**The pressure at which Sr2TiRuO6 (P4/mmm) reaches a given lattice parameter c**

Search for the pressure that brings the lattice parameter c of Sr2TiRuO6 (P4/mmm) to 7.8548 Å, within 0.0040 Å. The values are calculated with PET-OMat-S in UPET 0.3.1. Only the following settings are available: 0, 2, 4 and 6 GPa.

The search begins at 0 GPa, with a result of 7.9376 Å.

Because pressure usually shortens the lattice parameters and the current value is too high, the next setting to try is 2 GPa. This yields 7.9073 Å.

A straight line through the last two runs reaches the target at about 5.5 GPa. The nearest available setting is 6 GPa. It gives 7.8522 Å.

The result is close enough to the target 7.8548 Å. No further run is needed.